Looking through crystals that contain nickel to match a required degree of spin polarisation near the Fermi level

I wanted to find out which of 8 crystals that contain nickel had a degree of spin polarisation near the Fermi level of 94.96 %, within 3.00 %. The candidates were calculated one at a time with WC in Elk. The crystal structures used here had been relaxed beforehand with PBEsol.

The known mean atomic mass of the candidates is listed in the next table.

```
candidate              mean atomic mass (u)
CoNiSi (half-Heusler)                 48.57
Fe2Ni (antifluorite)                  56.79
ErNiSb (half-Heusler)                115.90
FeNi (P4/mmm)                         57.27
ZnNi3 (Cu3Au type)                    60.36
MnNi2Si (Heusler)                     50.10
Co2NiSn (P4/mmm)                      73.82
DyNiSb (half-Heusler)                114.32
```

Earlier results for crystals that contain nickel showed that those with a higher mean atomic mass mostly had a higher degree of spin polarisation near the Fermi level, and this was used to guide the choice of candidates.

The search began with Fe2Ni. Its degree of spin polarisation near the Fermi level came out as 69.69 %. Because the result was too low, the search turned to a higher mean atomic mass. Co2NiSn, with a mean atomic mass of 73.82 u, gave 75.11 %. To bring the value up, a candidate with a higher mean atomic mass was needed. The choice was DyNiSb, at 114.32 u, and its result was 95.40 %. This identified the crystal that had been sought, so no more candidates were checked.